Identifying a crystal with a specified basal-plane phonon-limited resistivity at 300 K among crystals of space group I4/mmm

Among 13 crystals of space group I4/mmm, a crystal is sought whose basal-plane phonon-limited resistivity at 300 K lies within 1 μΩ cm of 13 μΩ cm. The basal-plane phonon-limited resistivity at 300 K is obtained candidate by candidate from r2SCAN calculations in the unnamed code.

Earlier calculations provide the Fermi velocity for every candidate, as set out in the following table.

```
candidate  mean Fermi velocity (×10⁵ m/s)
AgAu3                              12.863
Nb2Ru                               4.172
HfH2                                5.142
TiNbAl2                             4.300
Ag3Pd                              11.080
Au                                 14.309
Pt2Si                              11.172
ScAu2                               6.038
AgPt2                               3.518
Ni3Sn                               4.133
Ni2Si                               6.066
Cu3Ge                               8.948
Pd3Pt                               2.655
```

Within crystals of space group I4/mmm, earlier results suggest that the basal-plane phonon-limited resistivity at 300 K is mostly lower where the Fermi velocity is higher. The candidates are chosen with this in mind.

The first candidate is Ag3Pd, whose basal-plane phonon-limited resistivity at 300 K comes out as 2 μΩ cm.

As the value is too low, the search moved to a lower Fermi velocity, taking HfH2 (5.142 ×10⁵ m/s). The outcome was 13 μΩ cm.

As this agrees with the target of 13 μΩ cm, the crystal in question is the one sought, found after two runs.